For Si3Ge (P3m1), we look for the biaxial strain in the (0001) plane at which the maximum zone-centre phonon frequency without LO shift equals 481.66 cm⁻¹ within 2.00 cm⁻¹. Each run uses PBEsol in GPAW. The setting must come from the list -1.6, -0.8, 0, +0.8 and +1.6 %, as these are the only values at which a run is possible.

The first run, at 0 %, gives 490.21 cm⁻¹.

Too high a value and only one run leave the direction open. A second calculation at +1.6 % returns 472.66 cm⁻¹.

The last two runs, joined by a straight line, point to roughly +0.78 %. We choose +0.8 %, the nearest available setting, and find 481.58 cm⁻¹.

The result is close enough to the target of 481.66 cm⁻¹, so no further run is needed.